# Adjusting biaxial strain in its plane to reach a target mean nearest-neighbour distance for Hf4TiSe10 (single layer)

Goal: a mean nearest-neighbour distance of 2.6245 Å for Hf4TiSe10 (single layer), within 0.0009 Å, by adjusting the biaxial strain in its plane. All runs use PET-OMAD-S in UPET. Runs are possible at -1, 0, +1 and +2 %, and at no settings outside this list.

At 0 %, the first calculation yields 2.6185 Å. At this point the result was too low. It is known that stretching a crystal usually moves its atoms apart, so the next run used +1 % and gave 2.6246 Å. That is within the tolerance, so the search stops here. By interpolation between runs, the setting for exactly 2.6245 Å is about +0.98 %.